# Dependence of the work function of NbP2 (C2/m) on thickness of a film with (100) faces

A search was made for the thickness of a film with (100) faces that brought the work function of NbP2 (C2/m) to 3.86 eV, within 0.01 eV, using calculations with PBEsol in PySCF. Only the settings 3.9, 7.7, 11.6 and 15.4 Å were accessible to the calculations.

The initial setting was 15.4 Å, for which 3.84 eV was obtained.

Since the first run already lay at an end of the range and fell below the target, the remaining choices lay on a single side. The search moved to 11.6 Å, where the result was 3.87 eV. The value was within the tolerance, so the search concluded after two runs.